Calculations with HSE06@PBE in GPAW 26.7.0 determine the thickness of a film with (11-20) faces at which AgHF2 (R-3m) has a minimum direct gap of 3.82 eV, to within 0.04 eV. Structures: relaxed with r2SCAN prior to these calculations. The available settings are limited to 3.7, 5.5, 7.4 and 9.2 Å.

Run 1 at 7.4 Å yields 3.97 eV. The value is too high, and one run does not show the direction. A second run at 9.2 Å gives 3.84 eV. The target is 3.82 eV, and this result is within tolerance. The search ends after two runs.